Calculations with LDA in SIESTA are used to find the biaxial strain in the (0001) plane at which Zn2TeSe (R3m) has a volume per atom of 25.431 Å³, to within 0.020 Å³. No settings other than 0, +0.5, +1 and +1.5 % were considered in the runs.

Starting at 0 %, a value of 24.974 Å³ is obtained. It is known that stretching a crystal usually gives it more volume. As the current value is too low, +1 % is run next and gives 25.289 Å³. Linear estimation from the last two results gives about +1.45 %. At +1.5 %, the nearest setting available, 25.445 Å³ is obtained. This is within the tolerance, and the search is ended.